Using CP2K with PBE, we search for the biaxial strain in the (0001) plane at which the volume per atom of Hf2TiN3 (P-3m1) comes to 11.190 Å³ within 0.030 Å³. We can run calculations at 0, +1.5, +3 and +4.5 %, and at no other settings.

At 0 %, the starting point, the result is 10.991 Å³. It is well established that stretching a crystal usually gives it more volume. With the current value too low, the sensible next choice is +1.5 %, and it yields 11.198 Å³. With 11.198 Å³ at +1.5 %, the target of 11.190 Å³ is reached, after two runs. An interpolation between the runs places the exact value of 11.190 Å³ at roughly +1.44 %.